### Selecting from crystals that contain thallium by minimum direct gap

The task: find which of 10 crystals that contain thallium reaches a minimum direct gap of 2.242 eV, within 0.070 eV, calculating one candidate at a time with PBEsol in SIESTA. Earlier calculations give the formation energy of each candidate:

| candidate | formation energy (eV/atom) |
|---|---|
| Tl3Cu5O4 (Cm) | -0.37 |
| Rb2TlSbCl6 (Fm-3m) | -1.49 |
| Tl3AsO3 (R3m) | -0.80 |
| TlPbBr3 (cubic perovskite) | -0.94 |
| NaTlGeF6 (F-43m) | -2.46 |
| TlBr (rock salt) | -1.02 |
| Tl3AsS3 (R3m) | -0.33 |
| AlTlAsP (R3m) | -0.12 |
| CsTlSn2Cl6 (P4/mmm) | -1.36 |
| NaTlH2O2 (Pm) | -1.10 |

Earlier results for crystals that contain thallium show that those with a higher formation energy mostly have lower values of minimum direct gap. This guides the choice. First comes TlBr, which gives 1.953 eV. That is too low, so a crystal with a lower formation energy comes next: NaTlH2O2, with -1.10 eV/atom. It gives 2.278 eV. This crystal is the one looked for, found after two runs.